The maximum zone-centre phonon frequency without LO shift of H5C7 (P2_1) should come to 3233 cm⁻¹, within 3 cm⁻¹. I searched for the pressure that does this, using r2SCAN+D3(BJ) in the unnamed code. We can only run it at 0, 1.5, 3 and 6 GPa.

At 0 GPa, the result was 3213 cm⁻¹. The value from the first run was too low, and that run already used an extreme setting. So the search can only go one way. 3 GPa comes next and gives 3251 cm⁻¹. A straight line through the last two runs reaches the target at about 1.6 GPa. The nearest available setting is 1.5 GPa. It gave 3233 cm⁻¹. So 1.5 GPa does it, with 3233 cm⁻¹. In total I needed three runs.